For CuSiSb2 (P4/mmm), the pressure is varied until the density equals 7.27 g/cm³ within 0.02 g/cm³. All runs use rSCAN in VASP. Calculations are possible at 0, 2, 4 and 6 GPa and at no other setting.

At 0 GPa, the first result is 6.93 g/cm³. The value so far is too low. Since pressure raises the density, 2 GPa was run next. It gave 7.11 g/cm³. The last two runs, joined by a straight line, point to about 3.8 GPa. At 4 GPa, the nearest available, 7.27 g/cm³ is obtained. The target of 7.27 g/cm³ is met within the tolerance. The search is complete after three runs.